The question for BP (zinc blende) is which strain along [110] under uniaxial stress puts its volume per atom at 11.689 Å³, allowing 0.006 Å³ either way. We find out with CHGNet 0.3.0 calculations in the chgnet package. The settings available for the runs were -2, -1, 0, +1 and +2 %, and no others.

At 0 %, the first calculation gives 11.705 Å³. The value so far is too high. Since stretching a crystal usually gives it more volume, the next setting should lie on the side that corrects this, so we try −1 %, which gives 11.690 Å³. Since the result now agrees with the target within the tolerance, no further runs are needed.